Searching among crystals that contain sodium for a given formation energy

Candidates from a set of 15 crystals that contain sodium are calculated in turn, with PBE in Quantum ESPRESSO, until one has a formation energy within 0.0900 eV/atom of -2.1839 eV/atom.

For each candidate, the volume per atom is already available from previous calculations.

```
candidate             volume per atom (Å³)
Na4SiCO6 (C2)                        13.25
NaBiCl2F2 (P4mm)                     18.39
NaTi2O3 (P-3m1)                      10.55
Na2PtSi2 (P-3m1)                     29.58
Na3LiI4 (P-43m)                      42.51
NaLiNb2O6 (R32)                      11.57
NaVS2 (R3m)                          18.40
CsKNaScF6 (Pmmm)                     17.25
Na4Tl3Au (P-4m2)                     26.04
NaAlMo2O8 (P2)                       11.18
NaLiMg2Pd2H6 (P-3m1)                 11.82
NaInO (half-Heusler)                 19.13
NaLiMn2S4 (Pm)                       22.00
NaPd2 (P6_3/mmc)                     18.37
NaI3O8 (P-4)                         17.15
```

The choice is guided by earlier results for crystals that contain sodium. In these, a larger volume per atom mostly accompanies a higher formation energy.

Starting with Na3LiI4, the result is -1.3255 eV/atom.

A value above the target calls for a smaller volume per atom. The choice is Na2PtSi2, whose volume per atom is 29.58 Å³, and its result is 0.0641 eV/atom.

The rule of thumb fails for Na2PtSi2, whose result moved away from the target. The volume per atom is therefore only a partial guide, and the search continues. A value above the target calls for a smaller volume per atom. The choice is NaAlMo2O8, whose volume per atom is 11.18 Å³, and its result is -2.1256 eV/atom.

This is the crystal sought. The search ends after three runs.